**Screening crystals of space group I-4 for a given formation energy**

Target: a formation energy of -1.128 eV/atom, within 0.020 eV/atom, among 9 crystals of space group I-4. Candidates are computed one by one using PBEsol in GPAW.

Each candidate's mean nearest-neighbour distance, from earlier calculations:

```
candidate	mean nearest-neighbour distance (Å)
BiAsO4	1.8002
AlGaIn2Sb4	2.6926
ZnGa2Te4	2.6349
ZnIn2Te4	2.6887
Al2CuAgS4	2.2989
LiGa2CuSe4	2.4219
ZnGa2S4	2.3076
ZnGa2Se4	2.4353
CdCuCl4	2.2824
```

Following earlier results for crystals of space group I-4, in which a larger mean nearest-neighbour distance mostly came with a higher formation energy, the choice is made accordingly.

We start with AlGaIn2Sb4, which gives -0.106 eV/atom.

Above the target, hence BiAsO4 next, whose mean nearest-neighbour distance of 1.8002 Å is smaller. Result: -1.141 eV/atom.

BiAsO4 meets the target with -1.141 eV/atom, after two runs.